Target: a band gap of 1.828 eV (within 0.010 eV) for Na3SbS4 (I-43m). The thickness of a film with (001) faces is varied and each setting is calculated with LDA in CP2K 2026.2. The geometries were relaxed with r2SCAN prior to these calculations. Calculations are available only at 7.1, 10.7, 14.2 and 17.8 Å.

Starting at 7.1 Å, the run gives 2.030 eV. A value above the target at the end of the range leaves only one direction open. The run with 10.7 Å comes next and gives 1.876 eV. Continuing in the same direction, the run at 17.8 Å gives 1.829 eV. This is within the tolerance of the target, and the search ends after three runs.

The table that follows lists each run described above, in order.

| thickness (Å) | band gap (eV) |
|---|---|
| 7.1 | 2.030 |
| 10.7 | 1.876 |
| 17.8 | 1.829 |